# Adjustment of the pressure to reach a chosen mean nearest-neighbour distance for MgO (rock salt)

This workflow searches for the pressure that brings the mean nearest-neighbour distance of MgO (rock salt) to 2.0800 Å (tolerance 0.0020 Å). Each run is a PBEsol calculation in VASP. The workflow supports runs at the following settings only: 0, 3, 6 and 9 GPa.

A first calculation at 9 GPa returns 2.0700 Å.

At this point the result is too low. It is known that pressure usually brings the atoms closer together, so the search moves to 3 GPa, obtaining 2.0923 Å.

Drawing a straight line through the two most recent points suggests about 6.3 GPa. The closest setting that can be used is 6 GPa, yielding 2.0808 Å.

That is within the tolerance of the target value, and no further runs are needed.